Candidates come from a set of 9 crystals of space group R-3m, and PET-OMat-S calculations in UPET give the Debye temperature of each in turn until one reaches 563 K, within 7 K.

The following table lists the mean nearest-neighbour distance for each candidate, taken from earlier calculations.

\begin{tabular}{lr}
\hline
candidate & mean nearest-neighbour distance (Å) \\
\hline
AgPt & 2.82 \\
In2TeN & 2.64 \\
Sr2PCl & 3.07 \\
CaGe2 & 2.73 \\
CoPt3Si8 & 2.42 \\
Zr2Hf2TiN5 & 2.24 \\
NaInTe2 & 3.09 \\
Al2Ni2Ag & 2.51 \\
ScTlSe2 & 2.88 \\
\hline
\end{tabular}

The choice follows a trend in earlier results for crystals of space group R-3m: where the mean nearest-neighbour distance is larger, the Debye temperature is mostly lower.

The search begins with Sr2PCl. Its Debye temperature comes out at 245 K.

This is too low, so the next candidate has a smaller mean nearest-neighbour distance: Zr2Hf2TiN5, at 2.24 Å. It gives 567 K.

This result meets the target: Zr2Hf2TiN5 gives 567 K, found after two runs.